### Finding the biaxial strain in the (10-10) plane that gives Ga3In3As2N4 (P3m1) the wanted mean nearest-neighbour distance

Here's the question: at which biaxial strain in the (10-10) plane does the mean nearest-neighbour distance of Ga3In3As2N4 (P3m1) reach 2.1716 Å, to within 0.0004 Å? We answer it with PET-OMAD-S calculations in UPET. The runs available to us cover -1, -0.5, 0, +0.5 and +1 %, and nothing in between.

First we try −0.5 %, which gives 2.1642 Å. We are too low at this point. The physics helps here: stretching a crystal usually moves its atoms apart. So we move to 0 %, and that gives 2.1690 Å. Put a straight line through the last two results and it crosses the target around +0.27 %. The closest setting on offer is +0.5 %, which gives 2.1702 Å. A straight line through the last two runs hits the target at about +1.08 %. The nearest available setting is +1 %, and there we get 2.1713 Å. Here the result is inside the tolerance, and the search is done after four runs.